Calculations with PBE+D3 in SIESTA are run on 9 films with (10-10) faces, one after the other, until one has an ionisation energy of 5.077 eV within 0.050 eV. Relaxation of the structures was done earlier with PBEsol, not with the method used here.

Earlier calculations give the band gap for each candidate. These values are listed below.

| candidate | crystal structure | film | band gap (eV) |
|---|---|---|---|
| GaN(10-10) | – | 14 Å, Ga at the surface | 1.8 |
| AlN(10-10) | wurtzite | 13.5 Å | 2.8 |
| CdTe(10-10) | P3_121 | 17.0 Å | 0.8 |
| Ga4InN5(10-10) | – | 14 Å, In at the surface | 0.6 |
| AlInO3(10-10) | P6_3/mmc | 5.6 Å | 1.6 |
| SiC(10-10) | wurtzite | 5.3 Å, H-capped | 3.4 |
| Ga4BN5(10-10) | – | 14 Å, B at the surface | 2.0 |
| GaP(10-10) | wurtzite | 10.0 Å | 1.4 |
| AlGa4N5(10-10) | – | 14 Å, Al at the surface | 1.8 |

In earlier results for films with (10-10) faces, band gap and ionisation energy mostly rise together. We pick candidates with this in mind. The search begins with AlN(10-10). The calculated ionisation energy is 5.613 eV. The value is above the target, so we pick a smaller band gap. GaN(10-10) has 1.8 eV and gives 5.610 eV. The result exceeds the target. We move to CdTe(10-10), with a smaller band gap of 0.8 eV, and get 4.653 eV. Linear estimate: a band gap of about 1.2 eV. Nearest candidate left: GaP(10-10), with 1.4 eV. Result: 5.069 eV. This is the crystal sought. The search ends after four runs.